Density of Ba2SrCaTi4O12 (I4/mmm) and the biaxial strain in the (110) plane required for a given value

Calculations with rigid-ion Morse in LAMMPS are carried out at several values of the biaxial strain in the (110) plane until the density of Ba2SrCaTi4O12 (I4/mmm) lies within 0.01 g/cm³ of 5.21 g/cm³. Runs can be performed only at -2, -1, 0, +1 and +2 %.

Starting at −2 %, one obtains 5.40 g/cm³. It is known that stretching a crystal usually lowers its density. With the current value too high, the appropriate next setting is therefore −1 %, giving 5.36 g/cm³. Drawing a straight line through the two latest results gives roughly +2.8 %. The run is made at +2 %, the nearest available, and returns 5.21 g/cm³. This falls within the tolerance of the target, so the search ends.

All runs are summarised in the table below, in chronological order.

```
strain (%)	density (g/cm³)
-2	5.40
-1	5.36
2	5.21
```